For GaInAsP (Pmm2), the question is what biaxial strain in the (001) plane gives a strain normal to the plane of −0.47 %, within 0.10 %. Runs at different settings were calculated in GPAW 26.7.0 with WC. Calculations can only be carried out at the following settings: -1, -0.5, +0.5 and +1 %.

At −1 %, the first calculation gives 1.03 %.

At this stage the value is too high. Since a crystal that is stretched in a plane usually gets thinner across it, the search moved to −0.5 %, and the calculation there gave 0.52 %.

Following a straight line through the last two points, the target should be reached at about +0.47 %. At +0.5 %, the closest setting available, the result is −0.52 %.

This is within the tolerance of the target, so the search ends here.